Finding the right biaxial strain in the (001) plane for a chosen strain normal to the plane in HfSiO4 (I4_1/amd)

At which biaxial strain in the (001) plane does the strain normal to the plane of HfSiO4 (I4_1/amd) reach −0.33 %, within 0.06 %? Calculations with PBEsol in VASP can answer this. Runs were possible at a fixed set of settings only. These were -1, -0.5, +0.5 and +1 %.

A first calculation at +1 % gives −0.60 %. It is known that a crystal that is stretched in a plane usually gets thinner across it. With the value too low, the search turns to +0.5 %. The result there is −0.30 %. This is close enough to the target of −0.33 %. The search stops after two runs. Exactly −0.33 % would lie near +0.550 %, if we interpolate between the runs.